The search here runs through 8 crystals that contain nitrogen, looking for a minimum direct gap of 0.762 eV within 0.060 eV. Each candidate is calculated in turn with LDA, using Quantum ESPRESSO. Before these calculations, the crystal structures had been relaxed with r2SCAN.

Known values of mean atomic mass for all candidates are collected below.

```
candidate	mean atomic mass (u)
Ge3Sn3N8 (P-6)	49.01
GaInN2 (R3m)	53.14
Sc2AlIn2N5 (R3m)	41.66
Al5InN6 (P3m1)	27.81
ScInN2 (Cm)	46.95
Sc4InN5 (R-3m)	36.47
BeSiN2 (Pca2_1)	16.28
AlGa4In3N8 (Pm)	47.65
```

For crystals that contain nitrogen, earlier calculations suggest that the minimum direct gap is mostly smaller when the mean atomic mass is higher. The choice of candidates follows that trend.

Starting with GaInN2, the calculation gives 0.191 eV.

To bring the value up, a crystal with a lower mean atomic mass is chosen: AlGa4In3N8, at 47.65 u. It gives 0.769 eV.

That matches the target of 0.762 eV, so this crystal is the one sought.